## Searching crystals of space group Amm2 for a chosen formation energy

Among 12 crystals of space group Amm2, we search for one whose formation energy equals −1.8519 eV/atom to within 0.0700 eV/atom. Each candidate is calculated in turn with PBEsol in VASP 6.6.1. Earlier calculations provide the mean nearest-neighbour distance for all of the candidates, summarised in the table that follows.

| candidate | mean nearest-neighbour distance (Å) |
|---|---|
| MnFe2Ni2Pd3 | 2.545 |
| Au2GeCO | 2.020 |
| Eu2Rh4Si3As | 2.519 |
| KSn2BiO6 | 2.132 |
| Sc5HfFeSb2 | 2.777 |
| TaCuSe3 | 2.456 |
| TiNbAl3Co | 2.652 |
| TaNbB2 | 2.136 |
| MgZnSn4O10 | 2.019 |
| Ta3Nb2N5 | 2.210 |
| Zr2HfTi2NbN6 | 2.150 |
| Zr2AlTlO6 | 1.968 |

For crystals of space group Amm2, earlier results indicate that the formation energy is mostly higher where the mean nearest-neighbour distance is larger. This relation helps in choosing which candidate to try.

The search starts with Zr2AlTlO6, whose formation energy is found to be −2.6782 eV/atom. That falls short of the target, which points to a larger mean nearest-neighbour distance. The next candidate is Ta3Nb2N5 (2.210 Å), and it yields −1.3688 eV/atom. Drawing a straight line through the two most recent results, the target corresponds to a mean nearest-neighbour distance of roughly 2.121 Å. Of the candidates left, KSn2BiO6 (2.132 Å) is nearest, and its result is −1.6274 eV/atom. From a linear estimate based on the last two results, the target should lie at a mean nearest-neighbour distance near 2.064 Å. The nearest remaining candidate, Au2GeCO at 2.020 Å, gives 0.3861 eV/atom. Against the guiding tendency, Au2GeCO ends up further from the target, a reminder that the mean nearest-neighbour distance is not all that counts. We carry on. Being above the target, this result leads us to MgZnSn4O10, which has a smaller mean nearest-neighbour distance of 2.019 Å. The calculation returns −1.8149 eV/atom. This crystal is therefore the one being looked for, and the search stops.